For Si3Ge (Pmn2_1), we want a maximum zone-centre phonon frequency without LO shift of 481.4 cm⁻¹ (within 1.0 cm⁻¹) and ask which biaxial strain in the (001) plane gives it. Calculations with PBEsol in VASP 6.6.1 were used to find out. Only the settings -1.5, -0.75, 0, +0.75 and +1.5 % were possible for the runs.

We started at +0.75 % and got 487.2 cm⁻¹.

The result is too high. With only one point the direction is unclear, so we checked +1.5 % as well: 481.4 cm⁻¹.

That is within the tolerance, so the search stops here.